Candidates: 8 crystals that contain calcium. Target formation energy -1.98 eV/atom ± 0.08 eV/atom. One calculation per candidate, SevenNet-0, SevenNet.

Known values of volume per atom from previous calculations, per candidate:

```
candidate      structure  volume per atom (Å³)
CaPt3PbO8            R3m                14.210
SrCa6Pb           P4/mmm                39.056
CaAuAs          P6_3/mmc                23.092
Ca3ZnO4            Pm-3m                13.142
NaCa2LaTi4O12      P-42m                11.659
SrCa4O5             C2/m                14.845
Sr2Ca2As2O          Imm2                25.645
CaNb2Sn3O9         P-3m1                15.650
```

For crystals that contain calcium, earlier results give a trend: where the volume per atom is larger, the formation energy is mostly higher. The choice of candidates follows this.

Run 1, Ca3ZnO4: formation energy -2.53 eV/atom. This is too low, so the next candidate has a larger volume per atom: CaNb2Sn3O9, with 15.650 Å³. It gives -2.02 eV/atom. That meets the target of -1.98 eV/atom, so this crystal is the one looked for. Stopped after two runs.